Using PET-MAD-S 1.6 in UPET 0.3.1, we calculate the shear modulus of 8 crystals of space group P4/mmm that contain carbon one by one until a value of 168.77 GPa, within 2.00 GPa, turns up. From earlier calculations, the formation energy of each candidate is already known:

```
candidate  formation energy (eV/atom)
HfWCN                         -0.7409
HfWC2                         -0.4555
TaNbC2                        -0.7160
TaMoC2                        -0.3102
TiVC2                         -0.8016
HfTa3C4                       -0.8323
Hf3TaC4                       -1.0358
Hf3TiC4                       -1.0743
```

Among crystals of space group P4/mmm that contain carbon, a higher formation energy has mostly gone with a lower shear modulus in earlier results, and this guides which candidate we try.

The calculation for Hf3TiC4, our first candidate, gives a shear modulus of 176.56 GPa. The value is above the target. A higher formation energy is therefore sought, and Hf3TaC4 (-1.0358 eV/atom) is calculated next, giving 168.17 GPa. This is the crystal we were looking for, so the search ends here.